The question here is at which biaxial strain in the (111) plane the band gap of ZnS (zinc blende) reaches 8.06 eV, within 0.01 eV. We answer it with ωB97X calculations in VASP 6.6.1. Before these calculations, all structures were relaxed with r2SCAN. The available settings are -0.5, 0, +0.5 and +1 %, and no others can be run.

At 0 %, the first calculation gives 8.03 eV. That is too low, and from one run we cannot tell which way to go, so the second run is at -0.5 %. It gives 8.06 eV. That lands within the tolerance, so we are done after two runs.